Goal: find the share of Ti replaced by Zr that brings the band gap of Sc4Ti3O12 (R-3) to 3.36 eV, give or take 0.02 eV. Method: r2SCAN, code: VASP. Before these calculations, all structures had been relaxed with PBE. Calculations can be done at 0, 33.3, 66.7 and 100 %, and at no other setting.

The first run, at 0 %, gives 2.98 eV.

With the first run at an end of the range and its value too low, there is just one side left to search. Next in line is 33.3 %, giving 3.37 eV. This is within the tolerance, and the search is complete after two runs.